### Adjusting share of Al replaced by Ga to reach a specified volume per atom in Hf4ZnAl6Ag (C2/m)

Target: a volume per atom of 16.879 Å³ (tolerance 0.020 Å³) for Hf4ZnAl6Ag (C2/m), to be reached by adjusting the share of Al replaced by Ga. Method PET-OMAD-S, code UPET 0.3.1. No settings other than 0, 33.3, 66.7, 83.3 and 100 % can be run.

At 100 %, the result is 16.520 Å³.

Too low at the extreme setting, so the next run moves inward. At 83.3 % the result is 16.548 Å³.

The last step went in the right direction but not far enough. The next run, at 33.3 %, goes further and gives 16.685 Å³.

The direction was right, but the step was too short. Continuing to 0 % gives 16.869 Å³.

This matches the target within tolerance. Four runs in total.